The question here is the share of Al replaced by In at which the mean nearest-neighbour distance of MnAl2Co (P4/mmm) comes to 2.5132 Å, within 0.0100 Å. It is answered by calculations with PBE in VASP. Calculations can be done at 0, 25, 50, 75 and 100 % and at no other setting.

At 25 %, the first run gives 2.5741 Å. The result exceeds the target, and a single run gives no direction. A second run at 0 % yields 2.5086 Å. This is within the tolerance, and the search ends. Between the runs, an interpolation gives about 1.8 % as the setting for exactly 2.5132 Å.